Sc2In2P3F3 (C2): strain along [010] under uniaxial stress required for a given volume per atom

Task: find the strain along [010] under uniaxial stress that brings the volume per atom of Sc2In2P3F3 (C2) to 20.434 Å³ (tolerance 0.009 Å³). Method: HSE06, program: VASP. Runs can be carried out at -3, -1.5, 0, +1.5 and +3 % and at no other setting.

A first calculation at 0 % returns 20.516 Å³. The last result is too high, and stretching a crystal usually gives it more volume. Accordingly, -1.5 % is tried next. It yields 20.477 Å³.

The linear estimate from the last two runs is about -3.2 %. The next run is at the nearest setting, -3 %, and gives 20.434 Å³. The tolerance is met, so no further run is needed.